Finding the strain along [110] under uniaxial stress that gives CeO2 (fluorite) a specified transverse strain

This problem asks for the strain along [110] under uniaxial stress that brings the transverse strain of CeO2 (fluorite) to −0.30 %, within 0.07 %. Each run is a PET-OMat-S calculation in UPET 0.3.1. The settings for which runs can be made are limited to -2, -1, +1 and +2 %. Values between or beyond these cannot be calculated.

The first run, at +2 %, gives −0.68 %. The current value is too low. It is known that a crystal that is stretched in one direction usually shrinks across it, so the search continues with +1 %, which yields −0.34 %. The result agrees with the target of −0.30 % within the tolerance, so the search is complete after two runs.